Which of the point defects in crystals that contain silver has the defect formation energy I want?

The aim is a crystal with a defect formation energy of 0.789 eV, within 0.100 eV, chosen from 13 point defects in crystals that contain silver. Candidates are calculated one by one with PBEsol in VASP.

From earlier calculations I already know the maximum shift of a host atom of each candidate:

\begin{tabular}{lrrr}
\hline
candidate & crystal structure & defect & max. shift of a host atom (Å) \\
\hline
InAgAu & half-Heusler & Ag-on-Au antisite, cell of 24 atoms & 0.024 \\
NaAgO & I4/mmm & Ag-on-Na antisite, cell of 36 atoms & 0.112 \\
BaAlAgH6 & F-43m & Al vacancy, cell of 35 atoms & 0.336 \\
KAgMo2C2 & P-6m2 & Ag interstitial, cell of 25 atoms & 0.928 \\
Ag2GeS3 & Cmc2\_1 & S vacancy (next to 1 Ge), cell of 35 atoms & 0.907 \\
MgAg & R-3m & C interstitial, cell of 33 atoms & 0.156 \\
MgZnAg6 & P4/mmm & Mg interstitial, cell of 33 atoms & 2.819 \\
Ag3SbS3 & R3c & Ag-on-Sb antisite, cell of 28 atoms & 0.287 \\
AgAu2 & Immm & Ag vacancy, cell of 26 atoms & 0.054 \\
MgAgSb & I-4m2 & Mg vacancy, +1.2\% biaxial strain in the (001) plane, cell of 23 atoms & 0.070 \\
Ag6AuPd & P4/mmm & Ag-on-Au antisite, cell of 32 atoms & 0.009 \\
Li2AgCl3 & Immm & Ag interstitial, cell of 31 atoms & 0.712 \\
LaAgF4 & R-3m & La vacancy, cell of 23 atoms & 1.033 \\
\hline
\end{tabular}

Among point defects in crystals that contain silver, a larger maximum shift of a host atom has mostly gone with a higher defect formation energy in earlier results, so I let that steer the search. For the La vacancy in LaAgF4, the first candidate, I find 12.369 eV. Too high, then. I move to the Ag-on-Au antisite in InAgAu, whose maximum shift of a host atom is smaller at 0.024 Å, and get 0.535 eV. A linear estimate from the last two runs gives a maximum shift of a host atom of about 0.046 Å. The closest candidate still available is the Ag vacancy in AgAu2, at 0.054 Å, and it comes out at 0.788 eV. That is within the tolerance, so this is the crystal I was looking for.